## The biaxial strain in the (001) plane at which SnO (P4/nmm) reaches a given band gap

At which biaxial strain in the (001) plane does the band gap of SnO (P4/nmm) reach 0.60 eV, within 0.03 eV? Calculations with rev-vdW-DF2 in VASP answer this. Runs are possible only at -1.5, 0, +1.5 and +3 %.

The first run is at +1.5 %. It gives 0.42 eV.

This is below the target. With only one run, the direction is unclear. So we also run at +3 %. The result is 0.60 eV.

That is close enough. The search took two runs.